**Finding the strain along [1-100] under uniaxial stress that gives TaWC2 (P3m1) a chosen Fermi velocity**

In this search, the setting that changes is the strain along [1-100] under uniaxial stress, and the goal is a Fermi velocity of 3.642 ×10⁵ m/s for TaWC2 (P3m1), within 0.020 ×10⁵ m/s. All runs use r2SCAN in VASP. Only the following settings can be computed: -3.6, -2.4, -1.2 and 0 %.

Starting at 0 %, the calculation returns 3.854 ×10⁵ m/s.

The first run already used a setting at one end of the available range, and its result came out too high. That leaves only settings on one side to try, so the next run uses −1.2 %. It gives 3.639 ×10⁵ m/s. This result is within the tolerance, which brings the search to an end.